For NbW3Te4Se4 (Pm), the share of Se replaced by S giving a density of 8.970 g/cm³, to within 0.030 g/cm³, was sought through a series of calculations with PBE+D3(BJ) in VASP 6.6.1. The runs were restricted to the following settings: 0, 25, 50, 75 and 100 %.

The search began at 50 %, where the calculation gave 8.767 g/cm³. Because the value was too low and the direction of change was not yet known, 100 % was tried next, with a result of 8.410 g/cm³. A straight line through the last two runs reached the target at about 22 %. The nearest available setting, 25 %, gave 8.959 g/cm³. This met the tolerance, and the search stopped after three runs.